The question here is which of 8 films that contain indium has an ionisation energy of 6.7 eV, within 0.1 eV. The ionisation energy is calculated with LDA in SIESTA, one candidate at a time. These calculations start from structures previously relaxed with PBE.

The following table gives the band gap of the candidates, as found in earlier calculations.

| candidate | crystal structure | film | band gap (eV) |
|---|---|---|---|
| InSb(11-20) | wurtzite | 9.4 Å | 0.92 |
| GaIn5As6(010) | Cm | 6.5 Å | 0.59 |
| ScInO3(11-20) | R3c | 5.5 Å | 1.85 |
| Ga3InSb4(11-20) | R3m | 4.5 Å | 1.02 |
| GaIn2As3(11-20) | P3m1 | 10.7 Å | 0.63 |
| Li2InCuP2(001) | – | 7 Å, Li at the surface | 0.63 |
| InAlN2(11-20) | P3m1 | 8.3 Å | 0.96 |
| Al2InN3(11-20) | P3m1 | 9.8 Å | 1.19 |

For films that contain indium, a larger band gap mostly goes with a higher ionisation energy, as earlier results show. We use this to choose among the candidates.

For InAlN2(11-20), the first candidate, the result is 5.5 eV. The value lies below the target, so the next candidate should have a larger band gap. We choose ScInO3(11-20) (1.85 eV) and obtain 6.7 eV. With 6.7 eV, ScInO3(11-20) reaches the target of 6.7 eV, and we stop after two runs.